# Worked example: the biaxial strain in the (0001) plane at which Zn5Hg2TeS6 (R3m) reaches a given density

The task is to find the biaxial strain in the (0001) plane at which Zn5Hg2TeS6 (R3m) has a density of 5.61 g/cm³, within 0.01 g/cm³. Each trial is a Stillinger-Weber calculation in LAMMPS. We are restricted to the settings -2, -1, 0, +1 and +2 %, since runs are possible at these and at no others.

A first calculation at −1 % yields 5.55 g/cm³. Our value is too low at this stage. Since stretching a crystal usually lowers its density, the next setting to try is −2 %, and it gives 5.61 g/cm³. This lies within the tolerance, so we are finished after two runs.